A scan over the strain along [11-20] under uniaxial stress to reach a wanted Fermi velocity for WP (WC type)

Using VASP with r2SCAN, we search for the strain along [11-20] under uniaxial stress at which WP (WC type) has a Fermi velocity of 6.651 ×10⁵ m/s, to within 0.020 ×10⁵ m/s. Before these calculations, all structures had been relaxed with PBE. Runs can be done at -2, -1, 0, +1 and +2 %, but not at any setting in between or beyond.

We start at 0 % and get 6.916 ×10⁵ m/s. That is too high, and one run does not show which way to go, so a second run is made at -2 %. It gives 7.096 ×10⁵ m/s. From a straight line through the two latest results, the target should be reached at about +2.9 %. Running at +2 %, the nearest option, gives 6.648 ×10⁵ m/s. That falls close enough to 6.651 ×10⁵ m/s, and the search is done.